# A minimum direct gap to order: choosing from films with (110) faces that contain sulfur

Which of 12 films with (110) faces that contain sulfur has a minimum direct gap of 0.88 eV, within 0.09 eV? I calculated the minimum direct gap with r2SCAN in the unnamed code, one candidate at a time. For each candidate, the mean nearest-neighbour distance is known from earlier calculations. Here are the values.

| candidate | crystal structure | film | mean nearest-neighbour distance (Å) |
|---|---|---|---|
| CdS(110) | zinc blende | 14.4 Å | 2.5081 |
| Cd2SeS(110) | – | 8 Å, S at the surface | 2.5929 |
| SnSeS(110) | Imma | 10.8 Å | 2.5710 |
| TaAgS3(110) | Cmcm | 9.7 Å | 2.4329 |
| Sn3TeSe3S2(110) | – | 8 Å, Te at the surface | 2.5958 |
| LaSO(110) | Cmce | 13.4 Å | 2.2341 |
| Li2S(110) | antifluorite | 4.0 Å | 2.3691 |
| Ga2Ag2TeS3(110) | – | 8 Å, Te at the surface | 2.3762 |
| ZnS(110) | zinc blende | 11.6 Å | 2.2888 |
| Cu2SiS3(110) | Cmc2_1 | 10.9 Å | 2.1494 |
| TiS2(110) | Pca2_1 | 12.7 Å | 2.3523 |
| InAgS2(110) | Pna2_1 | 10.6 Å | 2.4260 |

Earlier results offer a useful hint for films with (110) faces that contain sulfur. Those with a larger mean nearest-neighbour distance mostly have a smaller minimum direct gap, so I chose with that in mind.

The search opens with Cd2SeS(110), whose minimum direct gap turns out to be 0.75 eV. The result is below the target, so I picked SnSeS(110), whose mean nearest-neighbour distance is smaller at 2.5710 Å. It gives 0.85 eV. This is the crystal I was looking for, and the search ends after two runs.